We determine the biaxial strain in the (001) plane at which HfTiSi2 (P2_1/m) attains a mean nearest-neighbour distance of 2.5144 Å to within 0.0030 Å, using PBEsol in VASP. Runs can be carried out only at -1.6, -0.8, 0, +0.8 and +1.6 %, with no intermediate settings.

The first run, at +0.8 %, gives 2.5293 Å.

The value obtained so far is too high. It is known that stretching a crystal usually moves its atoms apart, so the search moves to 0 % and obtains 2.5157 Å. This value falls inside the tolerance, which concludes the search.